Selection of a crystal by density from crystals of space group Pm

Which of 13 crystals of space group Pm has a density of 5.858 g/cm³, within 0.100 g/cm³? The density is calculated with PET-OMat-S+D3(BJ) in UPET 0.3.1, one candidate at a time. The mean atomic mass of every candidate is already known and is listed below.

```
candidate      mean atomic mass (u)
Bi2Sb2Te2Se3S                118.57
AlGaInSb2As                   88.33
CrMoSO5                       32.50
Al2Ga2Sb2AsP                  67.85
Al3InSbAsP2                   56.80
GaIn3Se2S2                    79.53
Bi3SbS4Br4                    99.71
AlGaInSbAs2                   80.52
CdCu4HgSi2Se8                 78.45
AlGaTeSe                      75.82
MgCdHg2SeS3                   89.13
WMoTeS3                       83.93
Al3Ga2InSb6                   88.81
```

Earlier results for crystals of space group Pm show that those with a higher mean atomic mass mostly have a higher density. This guides the choice of candidates.

1. First, Al3Ga2InSb6 is calculated. Result: 4.928 g/cm³.
2. This is too low, so the next candidate has a higher mean atomic mass: Bi3SbS4Br4, with 99.71 u. It gives 6.203 g/cm³.
3. By a linear estimate, the target corresponds to a mean atomic mass of about 96.76 u. Among the remaining crystals, MgCdHg2SeS3 at 89.13 u is closest. It gives 5.774 g/cm³.

This matches 5.858 g/cm³ within the tolerance. The search ends here.